### Which biaxial strain in the (10-10) plane brings the density of Al4Ni3Cu2Pt (P3m1) to a set value?

You vary the biaxial strain in the (10-10) plane for Al4Ni3Cu2Pt (P3m1) until its density comes to 7.35 g/cm³ within 0.01 g/cm³. The calculations run in VASP with PBEsol. For this task, you pick your runs from -0.5, 0, +0.5 and +1 % and from nothing else.

You start at 0 % and obtain 7.39 g/cm³. The current value is too high. From physics we know that stretching a crystal usually lowers its density, so +0.5 % is the sensible next choice. It yields 7.35 g/cm³. With 7.35 g/cm³ at +0.5 %, the target is met, and the search ends after two runs.